### Searching films with (100) faces for a given band gap

Calculations with r2SCAN+D3(BJ) in the unnamed code are run on 13 films with (100) faces in turn. The aim is a band gap of 0.7 eV. The tolerance is 0.1 eV.

Earlier calculations provide the starting data. The table lists the mean nearest-neighbour distance for each candidate.

```
candidate        crystal structure    film  mean nearest-neighbour distance (Å)
Zr2SiGe(100)                Pmn2_1   7.6 Å                               2.5841
Zr3Si(100)                  P4_2/n  10.9 Å                               2.7408
TiSi2(100)                    Fddd   9.5 Å                               2.4621
Ag2SnSeS2(100)              Cmc2_1  18.3 Å                               2.4399
BaCu2As2(100)               I4/mmm   6.3 Å                               2.5452
ZrAl3(100)                  I4/mmm   4.0 Å                               2.7295
CdSO4(100)                  Pmn2_1   6.5 Å                               1.6002
SnO2(100)                   rutile   9.7 Å                               2.0255
Zn2GeSnAs4(100)                I-4   8.6 Å                               2.4401
Sr2HfSnO6(100)                I4/m  11.3 Å                               2.1144
ZrSO(100)                   P4/nmm  19.9 Å                               2.3317
ZnP2(100)                   Pna2_1  18.4 Å                               2.2210
MgZnHgTe3(100)                Imm2  11.2 Å                               2.6946
```

Earlier results cover films with (100) faces. They show that a larger mean nearest-neighbour distance mostly comes with a smaller band gap. The workflow uses this to pick candidates.

The search starts with SnO2(100). The result is 2.2 eV.

The target is lower than this result. The next choice is TiSi2(100), whose mean nearest-neighbour distance is larger, at 2.4621 Å. It gives 0.0 eV.

The last two results define a straight line in mean nearest-neighbour distance. This line meets the target near 2.3232 Å. ZrSO(100) is nearest to that, at 2.3317 Å, and gives 1.4 eV.

Fitting a straight line to the last two results gives a mean nearest-neighbour distance of about 2.3969 Å. Of the candidates left, Ag2SnSeS2(100) is closest, with 2.4399 Å. It yields 0.9 eV.

From the two latest results, a linear estimate puts the target at a mean nearest-neighbour distance of 2.4832 Å. The next candidate is Zn2GeSnAs4(100), whose mean nearest-neighbour distance is 2.4401 Å. The calculation gives 0.3 eV.

No crystal meeting the target of 0.7 eV was found. The search rule and the computed results narrow the mean nearest-neighbour distance to the range from 2.4399 Å to 2.4401 Å. None of the candidates not yet computed lies within that range. The closest computed value was 0.9 eV, for Ag2SnSeS2(100).